### Finding a crystal with a given elastic constant C33 among crystals of three elements

The question is which of 16 crystals of three elements reaches an elastic constant C33 of 520.2 GPa, to within 20.0 GPa. Each candidate is calculated separately with GFN1-xTB, using tblite.

The following table gives the volume per atom of the candidates, taken from earlier calculations.

| candidate | structure | volume per atom (Å³) |
|---|---|---|
| GeSnC8 | R3m | 8.37 |
| AlIn3P4 | P3m1 | 25.17 |
| In7As5P2 | R3m | 27.60 |
| NaCdC12 | P6/mmm | 12.50 |
| Si5Ge4Sn3 | P3m1 | 25.32 |
| Si2PbN4 | I-42d | 12.54 |
| NbSi4C5 | I-4m2 | 11.82 |
| Al4GaAs5 | I-4 | 22.13 |
| GaB4N5 | R3m | 6.98 |
| TaSi5C6 | P3m1 | 11.71 |
| AlGa2As3 | P3m1 | 23.21 |
| Al8As5P3 | R3m | 21.52 |
| In6P5N | P31m | 24.94 |
| Al2In3P5 | R3m | 24.44 |
| InB3P4 | I-42m | 15.18 |
| Ga5SbAs6 | P31m | 24.94 |

To decide which candidate to try, we use what is known about crystals of three elements. Earlier results show that those with a larger volume per atom mostly have a lower elastic constant C33.

First, NaCdC12 is calculated. The result is an elastic constant C33 of 29.8 GPa. To raise the result, we choose a smaller volume per atom. The candidate GaB4N5 (6.98 Å³) gives 625.8 GPa. Linear estimate from the last two results: volume per atom about 7.96 Å³. The nearest remaining candidate, GeSnC8 at 8.37 Å³, gives 526.0 GPa. The value is within the tolerance. This crystal is therefore the one sought, and the search ends after three runs.